The aim was to find which of 9 crystals with the fluorite structure had a lattice parameter a of 6.906 Å, within 0.070 Å. The lattice parameter a was calculated for one candidate at a time with rev-vdW-DF2 in VASP.

Each candidate's mean atomic mass was available in advance and is tabulated here.

| candidate | mean atomic mass (u) |
|---|---|
| CoCl2 | 43.28 |
| MoO2 | 42.65 |
| SnCl2 | 63.20 |
| CO2 | 14.67 |
| FeCl2 | 42.25 |
| HgCl2 | 90.50 |
| SnO2 | 50.24 |
| CuN2 | 30.52 |
| MnCl2 | 41.95 |

Among crystals with the fluorite structure, a higher mean atomic mass had mostly gone with a larger lattice parameter a in earlier results. The search used this as a guide, within crystals with the fluorite structure only.

The first calculation, for CuN2, returned 4.773 Å.

Since the value fell short of the target, SnCl2 was chosen for its higher mean atomic mass of 63.20 u. Its result was 6.897 Å.

This crystal met the target, so the search stopped here.